**Selection from films with (100) faces that contain germanium by surface energy**

The aim was to find which of 12 films with (100) faces that contain germanium had a surface energy of 1.69 J/m², within 0.04 J/m². The surface energy was calculated for one candidate at a time with PBE in CP2K.

The table below lists the mean nearest-neighbour distance of each candidate, taken from earlier calculations.

| candidate | crystal structure | film | mean nearest-neighbour distance (Å) |
|---|---|---|---|
| GeO2(100) | rutile | 11.1 Å | 1.8833 |
| Hf2Si3Ge(100) | C2 | 4.4 Å | 2.5191 |
| TiTaSiGe(100) | Pmn2_1 | 3.5 Å | 2.5792 |
| SiGeO4(100) | P-42_1m | 6.5 Å | 1.7779 |
| GeSnO4(100) | Cmmm | 9.7 Å | 1.9390 |
| NiPtGe2(100) | Pmn2_1 | 5.5 Å | 2.4168 |
| PtGe(100) | Pnma | 11.6 Å | 2.5159 |
| Ni2SiGe(100) | P2_1 | 9.3 Å | 2.3501 |
| NiPdGe2(100) | Pmn2_1 | 5.3 Å | 2.4011 |
| PdIrGe(100) | P4/nmm | 7.8 Å | 2.4973 |
| NiGe(100) | Pnma | 8.1 Å | 2.3931 |
| PtGe2(100) | Pnnm | 8.7 Å | 2.4950 |

The choice was guided by earlier results for films with (100) faces that contain germanium, in which a larger mean nearest-neighbour distance mostly went with a higher surface energy.

NiPdGe2(100) came first and gave a surface energy of 1.13 J/m². Being too low, the result pointed to a larger mean nearest-neighbour distance. TiTaSiGe(100) (2.5792 Å) was calculated next and gave 1.70 J/m². That result was within the tolerance, and the search among the crystals ended with this one.